This section determines the strain along [001] under uniaxial stress that brings the band gap of GeO2 (P4_2/mnm) to 1.51 eV within 0.02 eV. The calculations use PBEsol in Quantum ESPRESSO. The setting must come from the list -1, 0, +1 and +2 %, as these are the only values at which a run is possible.

We begin at 0 % and obtain 1.61 eV. This value is too high, and one run does not tell us which way to go, so we add a second run at −1 %. It gives 1.72 eV. From a linear estimate through the last two points, the target lies at about +0.9 %. At +1 %, the closest available setting, the calculation gives 1.50 eV. This meets the target 1.51 eV within the tolerance and ends the search after three runs.